Tuning the strain normal to the plane of Sn (diamond) through the biaxial strain in the (110) plane

Calculations with HSE06 in the unnamed code locate the biaxial strain in the (110) plane at which the strain normal to the plane of Sn (diamond) comes to -0.50 %, accepting a deviation of 0.06 %. We compute this quantity only at -1, -0.5, +0.5 and +1 %.

We start at +0.5 % and obtain -0.28 %. So far the value is too high. The known trend that a crystal that is stretched in a plane usually gets thinner across it points toward +1 %, and the run there produces -0.54 %. This result lies within the tolerance, and the search ends. By interpolation between the runs, the exact target of -0.50 % corresponds to about +0.923 %.